Choosing the share of In replaced by Al for MgIn2S4 (spinel) to reach a set maximum zone-centre vibration frequency

We want to find the share of In replaced by Al at which MgIn2S4 (spinel) has a maximum zone-centre vibration frequency of 384.1 cm⁻¹, allowing a tolerance of 4.0 cm⁻¹. The calculations use PBE in the unnamed code. We were able to run the calculations at 0, 25, 50, 75 and 100 %, and at no other settings.

At 0 %, the starting point, the result is 334.1 cm⁻¹. With the first run at the extreme setting and its value too low, there is no room to move outward. The search proceeds with 50 % and obtains 362.2 cm⁻¹. A straight line through the last two runs reaches the target at about 89 %. The nearest available setting is 100 %, which gives 411.3 cm⁻¹. Based on a linear estimate through the last two runs, the target should lie at about 72 %. At 75 %, the nearest available setting, the result is 384.1 cm⁻¹. The result is close enough to the target of 384.1 cm⁻¹, and the search stops after four runs.

The complete set of runs, in order of execution, is given in the table that follows.

```
share replaced (%)  max. vibration at Γ (cm⁻¹)
0                                        334.1
50                                       362.2
100                                      411.3
75                                       384.1
```